Which of 11 crystals that contain phosphorus has a transverse speed of sound of 2.895 km/s, within 0.090 km/s? We calculate the transverse speed of sound with GFN1-xTB in tblite 0.8.0, one candidate at a time. Earlier calculations provide the volume per atom of every candidate, as listed here.

| candidate | structure | volume per atom (Å³) |
|---|---|---|
| GaIn4AsP4 | R3m | 25.81 |
| Al6SbAsP4 | Cm | 21.81 |
| B5SbAs2P2 | I-4m2 | 13.24 |
| B3PN2 | Cmc2_1 | 7.73 |
| Al4SbP3 | Amm2 | 22.07 |
| Al2Ga2SbP3 | Amm2 | 22.88 |
| Al2Ga2SbAsP2 | Pm | 23.18 |
| Ga5InP6 | Cm | 22.91 |
| Al2GaAs2P | I-4m2 | 22.18 |
| B4SbAsP2 | Cm | 13.32 |
| Ga2InP3 | Imm2 | 23.39 |

For crystals that contain phosphorus, earlier results point to an opposite trend: a larger volume per atom mostly means a lower transverse speed of sound. That trend guides our choice. The search opens with GaIn4AsP4, whose calculated transverse speed of sound is 2.273 km/s. Too low. The next candidate should have a smaller volume per atom, so we pick Al2Ga2SbAsP2, with 23.18 Å³, and get 2.750 km/s. A linear estimate from the last two results suggests a volume per atom of roughly 22.38 Å³. Al2GaAs2P, with 22.18 Å³, is the nearest candidate left, and its result is 2.903 km/s. This is the crystal that meets the target, found after three runs.